# Finding the biaxial strain in the (111) plane at which LiZnN (half-Heusler) reaches a target volume per atom

At what biaxial strain in the (111) plane is the volume per atom of LiZnN (half-Heusler) 9.597 Å³, to within 0.030 Å³? We find out with LDA calculations in SIESTA. Runs are possible only at -1.5, 0, +1.5 and +3 %.

A run at 0 % opens the search with 9.197 Å³. The current result is too low. It is known that stretching a crystal usually gives it more volume. This points to +1.5 %, which gives 9.387 Å³.

The linear estimate from the last two runs is about +3.2 %. We run at +3 %, the closest available setting, and get 9.582 Å³. That is within the tolerance. The search ends after three runs.

All runs described above appear here in the order of their execution.

```
strain (%),volume per atom (Å³)
0,9.197
1.5,9.387
3,9.582
```